## Search of crystals that contain gold for a target degree of spin polarisation near the Fermi level

Among 12 crystals that contain gold, one with a degree of spin polarisation near the Fermi level of 66 %, within 2 %, is sought. Calculations use PBEsol in FLEUR MaX-R8.1, one candidate per run. The crystal structures were relaxed beforehand with a different method, PBE.

Known mean atomic mass for all candidates:

| candidate | structure | mean atomic mass (u) |
|---|---|---|
| NiAu | WC type | 127.8 |
| MnAuSi | half-Heusler | 93.3 |
| Fe2Co3Au3 | Pmmm | 109.9 |
| FeAu7 | Im-3m | 179.3 |
| NdAuIrSi3 | P-6m2 | 102.9 |
| MnAu2 | I4/mmm | 149.6 |
| VAu4 | I4/m | 167.8 |
| Fe2Co2Au3 | I4mm | 117.2 |
| FeAuPd6 | P4/mmm | 111.4 |
| K2FeAuH6 | P4/mmm | 33.7 |
| MnAuSb | half-Heusler | 124.6 |
| Fe2Co3Au3 | P-4m2 | 109.9 |

For crystals that contain gold, earlier results show that those with a higher mean atomic mass mostly have a lower degree of spin polarisation near the Fermi level. The next candidate is chosen on this basis. The search starts with MnAuSb, which gives 34 %. The last value is too low. Moving to a lower mean atomic mass, the next candidate is MnAuSi, with 93.3 u. It gives 94 %. The result is above the target, so the next candidate has a higher mean atomic mass: FeAuPd6, at 111.4 u. It gives 28 %. Joining the last two results by a straight line gives a mean atomic mass of roughly 101.0 u for the target. The closest candidate left is NdAuIrSi3, with 102.9 u. It gives 85 %. Since the value exceeds the target, Fe2Co3Au3 (Pmmm) is chosen next for its higher mean atomic mass of 109.9 u. Result: 65 %. The target of 66 % is met by this crystal, and the search stops here.